# Screening crystals that contain copper by transverse speed of sound

One candidate at a time, calculations with PET-OMAD-S in UPET determine the transverse speed of sound until one of 11 crystals that contain copper gives 2.864 km/s within 0.060 km/s.

Earlier calculations give the volume per atom of each candidate, as the following table lists.

| candidate | structure | volume per atom (Å³) |
|---|---|---|
| CuAg4AuSn6 | R-3 | 21.752 |
| Cu2GeSnP4 | I-4 | 19.489 |
| Al5Cu | Pmmm | 15.166 |
| CuAgRu | I4mm | 13.790 |
| In4CuAg | I422 | 20.498 |
| K3Cu3Sb2 | R-3m | 27.006 |
| GaCu6Sn | Pmm2 | 12.911 |
| LiLuCu2 | Heusler | 16.316 |
| InCuPd2 | P-6m2 | 15.612 |
| AlCu3 | Cu3Au type | 11.956 |
| Ga2InCu3O6 | C2/m | 11.763 |

The search relies on a trend from earlier results for crystals that contain copper: where the volume per atom is larger, the transverse speed of sound is mostly lower. A calculation for InCuPd2, the first candidate, gives a transverse speed of sound of 1.729 km/s. The value is too low, so Ga2InCu3O6, with a smaller volume per atom of 11.763 Å³, comes next and gives 2.889 km/s. The search ends here, after two runs, with this crystal as the answer.